The task is to find the pressure at which BaSnO3 (cubic perovskite) has a density of 6.99 g/cm³, within 0.02 g/cm³. The calculations are carried out with PBE in the unnamed plane-wave code. The set of available settings is limited to -2, -1, 0, 0.9, 2.1, 4.5, 9, 15, 22.5 and 30 GPa.

The first calculation is made at 0 GPa and gives 6.93 g/cm³. At this stage the value is too low. We know that pressure raises the density, so we move to 9 GPa and obtain 7.35 g/cm³. From a straight line through the two most recent points, the target lies near 1.29 GPa. At 0.9 GPa, the nearest available setting, the result is 6.98 g/cm³. This is within the tolerance, so the search stops here.

For reference, all of the runs are collected in the following table in the order they were made.

| pressure (GPa) | density (g/cm³) |
|---|---|
| 0 | 6.93 |
| 9 | 7.35 |
| 0.9 | 6.98 |